Target: a density of 2.609 g/cm³ for SiO2 (P6_3/mmc), within 0.040 g/cm³, set by share of Si replaced by Ge. Runs use LDA in SIESTA 5.4.2. The choice of setting is restricted to 0, 25, 50, 75 and 100 %.

First run: 0 %, with 1.960 g/cm³. The first run sat at one end of the settings and fell short of the target. Only one side is left to search, so 25 % comes next, with 2.203 g/cm³. A straight line through the last two runs reaches the target at about 67 %. The nearest available setting, 75 %, gives 2.600 g/cm³. The result is within the tolerance, so the search stops here, after three runs.